# Strain along [100] under uniaxial stress required for a target band gap in AlInSbP (Pmm2)

For AlInSbP (Pmm2), runs with optB88-vdW in SIESTA were used to locate the strain along [100] under uniaxial stress that gives a band gap of 0.292 eV ± 0.007 eV. The search is restricted to the computed settings, namely 0, +0.75, +1.5 and +2.25 %.

At 0 %, the initial calculation yields 0.165 eV. A value that is too low at the outermost setting leaves only one direction open. This was the outcome of the first run, and the search continued with +1.5 %, which gave 0.258 eV.

On a straight line through the last two results, the target lies at approximately +2.05 %. At +2.25 %, the closest available setting, the value is 0.297 eV. With this result the target of 0.292 eV is met within the tolerance, and the search ends.